You vary the share of Mg replaced by Li for Mg5ZnO6 (Amm2) until its lattice parameter a comes to 4.295 Å within 0.001 Å. The calculations run in MACE 0.3.16 with MACE-MPA-0. You can run the calculation only at 0, 3.33, 5 and 10 %.

The search begins at 3.33 %, which gives 4.289 Å. The result falls short of the target. A second run at 10 % shows the direction and gives 4.298 Å. You now know the target lies between 3.33 % and 10 %. A run at 5 % gives 4.293 Å. The target of 4.295 Å lies between the results for 5 % and 10 %, which are neighbours among the available settings. Neither result falls within the tolerance, so the search ends without a match. The closest is 5 % with 4.293 Å, and linear interpolation puts the target at about 7.0 %.